Which biaxial strain in the (010) plane gives Ni2Pd2Si3Ge (Pm) a density of 7.563 g/cm³, within 0.004 g/cm³? We find out by calculation with LDA in GPAW 26.7.0. Runs are available only at -0.75, 0, +0.75 and +1.5 %.

At −0.75 %, the first run yields 7.649 g/cm³. At this point the value is too high. A known fact helps here: stretching a crystal usually lowers its density. It points the search toward +0.75 %. The value for +0.75 % is 7.577 g/cm³. We moved in the right direction, but too little. The next setting, +1.5 %, goes further. The result is 7.561 g/cm³. The target was 7.563 g/cm³. This result lies within the tolerance, so we stop after three runs.